### Tuning the in-plane stress of ZrTiO4 (Cmmm) by biaxial strain in the (100) plane

This page records a search for the biaxial strain in the (100) plane that brings the in-plane stress of ZrTiO4 (Cmmm) to -6.617 GPa (tolerance 0.900 GPa), using PET-MAD-S 1.6 as implemented in UPET. Runs can be carried out at -1.6, -0.8, +0.8 and +1.6 % and at no other settings.

The search begins at +0.8 %, where the result is 4.028 GPa. The result up to this point is too high. Given that more stretching needs more tensile stress, the setting -0.8 % is taken next, and it gives -4.366 GPa. A straight line through the last two runs reaches the target at about -1.23 %. The nearest available setting, -1.6 %, gives -9.047 GPa. Between the adjacent settings -1.6 % and -0.8 %, the results bracket the target of -6.617 GPa, yet both lie outside the tolerance. The best available choice is therefore -0.8 %, which gives -4.366 GPa. By linear interpolation, the target corresponds to about -1.18 %.